Candidates: 11 crystals of space group P4mm. Target: a formation energy of -0.727 eV/atom, within 0.100 eV/atom. Method SevenNet-0, code SevenNet, one candidate per run.

The mean nearest-neighbour distance of each candidate is known from previous calculations:

| candidate | mean nearest-neighbour distance (Å) |
|---|---|
| Fe4AsP | 2.3051 |
| Fe4BiP | 2.3781 |
| BaSrTiNbO6 | 2.1720 |
| BaZrHfPbO6 | 2.2166 |
| Fe4SbP | 2.3409 |
| HfTi3CN3 | 2.1079 |
| SrCaNbSnO6 | 2.1513 |
| TiNbAl5Cu2Rh5 | 2.5853 |
| MgTiO3 | 1.8918 |
| CaTiS3 | 2.4040 |
| ZrHfPb2O6 | 2.1552 |

Earlier results for crystals of space group P4mm show that those with a larger mean nearest-neighbour distance mostly have a higher formation energy. This guides the choice.

The search starts with MgTiO3, which gives -2.772 eV/atom. To bring the value up, BaZrHfPbO6 is taken next, with a larger mean nearest-neighbour distance of 2.2166 Å. It gives -2.920 eV/atom. The result for BaZrHfPbO6 lies further from the target, although the mean nearest-neighbour distance suggested otherwise. The search continues with this in mind. Since the value is below the target, a candidate with a larger mean nearest-neighbour distance follows: CaTiS3, at 2.4040 Å. Result: -1.471 eV/atom. Since the value is below the target, a candidate with a larger mean nearest-neighbour distance follows: TiNbAl5Cu2Rh5, at 2.5853 Å. Result: -0.759 eV/atom. It matches the target of -0.727 eV/atom. Search complete after four runs.